Minimum direct gap of GaAs (wurtzite) as a function of strain along [0001] under uniaxial stress: locating a target value

Using VASP 6.6.1 with PBEsol, a series of runs is made to locate the strain along [0001] under uniaxial stress at which the minimum direct gap of GaAs (wurtzite) matches 0.51 eV to within 0.01 eV. Runs may be carried out at -0.75, 0, +0.75 and +1.5 %, and at no other settings.

A first calculation at 0 % returns 0.44 eV. Too low so far. A second run, needed to establish the direction, is made at −0.75 % and returns 0.51 eV. With this the target of 0.51 eV is met to within tolerance, and no further runs are needed.